CoGe2 (rutile): biaxial strain in the (001) plane required for a target density

The question is at which biaxial strain in the (001) plane the density of CoGe2 (rutile) reaches 6.818 g/cm³, within 0.009 g/cm³. Calculations with PBEsol in Quantum ESPRESSO 7.5 answer it. Calculations are available only at 0, +1, +2 and +3 %.

The search starts at 0 %, which gives 6.948 g/cm³.

The value so far is too high. Since stretching a crystal usually lowers its density, the next setting is +2 %, which gives 6.821 g/cm³. This is close enough to the target, and two runs suffice.